The task is to find, among 9 crystals that contain indium, one with a band gap of 1.646 eV within 0.070 eV. Each candidate is calculated in turn with r2SCAN in GPAW. The crystal structures were relaxed beforehand with another method, PBE.

The mean atomic mass of each candidate is already known:

| candidate | structure | mean atomic mass (u) |
|---|---|---|
| AlGa2InP4 | Cm | 50.6 |
| GaIn5N6 | Cm | 60.7 |
| In3CuAg2Au9 | P3m1 | 159.8 |
| AlGaIn2S6 | P-6m2 | 51.9 |
| Al2GaInO6 | P-6m2 | 33.5 |
| LiInO | P4_222 | 45.9 |
| Ga2InSb2As | I-4m2 | 95.5 |
| AlInAsP | R3m | 61.9 |
| InAlN2 | P4/mmm | 42.5 |

Guide for the choice: in earlier results for crystals that contain indium, the band gap is mostly smaller where the mean atomic mass is higher.

Candidate one, LiInO, has a band gap of 0.000 eV.

That is too low, so a crystal with a lower mean atomic mass comes next: Al2GaInO6, with a mean atomic mass of 33.5 u. It gives 2.394 eV.

From the last two results, a linear estimate points to a mean atomic mass of about 37.4 u. Of the remaining crystals, InAlN2, at 42.5 u, is nearest. It gives 1.634 eV.

That matches the target of 1.646 eV, and the search stops after three runs.